**Tuning the density of Zr2Ti5C3N4 (R3m) by biaxial strain in the (0001) plane**

My aim in this section is to find the biaxial strain in the (0001) plane at which Zr2Ti5C3N4 (R3m) attains a density of 5.54 g/cm³, to within 0.01 g/cm³. The calculations were done with PET-OMat-S, using UPET. The available data are limited to the settings -1.2, 0, +1.2 and +2.4 %.

At +1.2 %, the starting point, the result is 5.63 g/cm³.
The search has so far produced a value that is too high. As stretching a crystal usually lowers its density, the setting to try next is +2.4 %. Its result is 5.54 g/cm³.
That is close enough to 5.54 g/cm³, and the search is complete.